Which of 10 films that contain zirconium has a density of states near the Fermi level of 1.991 states/eV per atom, within 0.040 states/eV per atom? The density of states near the Fermi level is calculated for one candidate at a time with PBEsol in Quantum ESPRESSO. Candidates and their mean nearest-neighbour distance, from prior calculations:

| candidate | crystal structure | film | mean nearest-neighbour distance (Å) |
|---|---|---|---|
| Zr3Al(111) | Cu3Au type | 5.0 Å | 2.8925 |
| Zr2ZnPd(110) | P4/mmm | 9.5 Å | 2.8058 |
| Zr2CO(110) | P4/mmm | 9.2 Å | 2.2317 |
| ZrTiSi4(110) | F222 | 8.5 Å | 2.5347 |
| ZrTiN2(110) | P4/mmm | 6.6 Å | 2.1328 |
| ZrHf3N4(11-20) | R-3m | 4.8 Å | 2.1896 |
| Zr2CN(11-20) | R-3m | 9.8 Å | 2.2152 |
| ZrTiC2(010) | Pmmn | 6.8 Å | 2.1796 |
| Zr4TaC5(110) | I4/mmm | 4.6 Å | 2.1954 |
| ZrHfNbN3(010) | Imm2 | 8.9 Å | 2.1817 |

Earlier results for films that contain zirconium show that those with a larger mean nearest-neighbour distance mostly have a higher density of states near the Fermi level. This guides the choice.

First calculated: ZrTiN2(110), at 0.431 states/eV per atom.

The value is below the target, so Zr3Al(111) comes next. Its mean nearest-neighbour distance, 2.8925 Å, is larger, and its result is 1.967 states/eV per atom.

It matches the target of 1.991 states/eV per atom. Search complete after two runs.